GaIn3Te2Se2 (P3m1): the biaxial strain in the (0001) plane that gives the wanted density

The biaxial strain in the (0001) plane at which the density of GaIn3Te2Se2 (P3m1) reaches 5.41 g/cm³, within 0.01 g/cm³, is sought by calculations with r2SCAN+D3(BJ) in VASP 6.6.1. Calculations are available for 0, +0.8, +1.6 and +2.4 % only.

Starting at 0 %, a value of 5.47 g/cm³ is obtained.

The result is too high, and stretching a crystal usually lowers its density. The next setting is therefore +1.6 %, for which 5.35 g/cm³ is obtained.

A straight line through the last two runs reaches the target at about +0.80 %. The nearest available setting, +0.8 %, gives 5.41 g/cm³.

This is within the tolerance, and the search is ended.